At what pressure is the mean nearest-neighbour distance of Pt (fcc) equal to 2.761 Å, within 0.001 Å? MEAM calculations in LAMMPS give the answer. Calculations can be done at 0, 1.5, 3 and 6 GPa and at no other setting.

At 0 GPa the result is 2.770 Å.

The current value is too high. It is known that pressure usually brings the atoms closer together. This points to 1.5 GPa, and the run there gives 2.765 Å.

A straight line through the two latest runs points to about 2.7 GPa. The run at 3 GPa, closest to it, gives 2.761 Å.

The result lies within the tolerance, so no further run is needed.